Volume per atom of BaAg2O2 (I4_1/amd) as a function of biaxial strain in the (110) plane

We determine, with PBEsol in VASP, the biaxial strain in the (110) plane at which BaAg2O2 (I4_1/amd) attains a volume per atom of 18.18 Å³ to within 0.01 Å³. Calculations are available only at -0.5, 0, +0.5 and +1 %.

The first run, at 0 %, gives 18.23 Å³. With the value too high, the next step follows from physics: stretching a crystal usually gives it more volume. Hence −0.5 %, giving 18.18 Å³. The result lies within tolerance, so the search stops after two runs.